The question here is at which biaxial strain in the (0001) plane the volume per atom of NbMoCN (P3m1) comes to 11.220 Å³, to within 0.040 Å³. Calculations with PBE in SIESTA are used to find it. The settings open to us are limited to -2.4, -1.2, 0, +1.2 and +2.4 %, so only these can be considered.

At −1.2 %, the first calculation yields 10.634 Å³. The result is too low. Physics helps with the next choice here: stretching a crystal usually gives it more volume. Following this, we move to 0 %, which gives 10.832 Å³.

By a linear estimate through the last two runs, the target lies near +2.4 %. The run at +2.4 %, the nearest available setting, gives 11.225 Å³. Since this falls within the tolerance, the search ends after three runs.

For reference, here are all of these runs again, in the order in which they were made.

\begin{tabular}{lr}
\hline
strain (\%) & volume per atom (Å³) \\
\hline
-1.2 & 10.634 \\
0 & 10.832 \\
2.4 & 11.225 \\
\hline
\end{tabular}